I go through 9 films with (0001) faces one by one, calculating the surface energy with r2SCAN in VASP, until one is within 0.1 J/m² of 0.5 J/m².

Earlier calculations give the following mean nearest-neighbour distance for the candidates:

```
candidate	crystal structure	film	mean nearest-neighbour distance (Å)
SnO2(0001)	P3_221	6.3 Å	1.974
Na3Sb(0001)	P6_3/mmc	9.5 Å	3.082
ScInO3(0001)	R-3	9.6 Å	2.065
BaSn3(0001)	P6_3/mmc	8.1 Å	3.194
BaPb3(0001)	R-3m	5.7 Å	3.331
Ti3N2(0001)	R-3c	4.8 Å	1.943
Sb(0001)	R-3m	18.4 Å	2.929
B(0001)	R-3m	8.3 Å	1.714
Ru(0001)	hcp	8.6 Å	2.571
```

I go by a trend from earlier results for films with (0001) faces: the ones with a larger mean nearest-neighbour distance mostly have a lower surface energy. First candidate: ScInO3(0001). Its surface energy comes out as 1.4 J/m². Too high, so next a crystal with a larger mean nearest-neighbour distance: Ru(0001), at 2.571 Å. It gives 2.8 J/m². Ru(0001) does not follow the guide: its result is further off. So mean nearest-neighbour distance is not the only thing that matters, and I continue. Since the value is too high, I pick BaPb3(0001), whose mean nearest-neighbour distance is larger at 3.331 Å. Result: 0.3 J/m². Drawing a straight line through the last two points, I expect the target near a mean nearest-neighbour distance of 3.270 Å. I take BaSn3(0001) (3.194 Å) and get 0.5 J/m². This crystal meets the target of 0.5 J/m², and the search is over.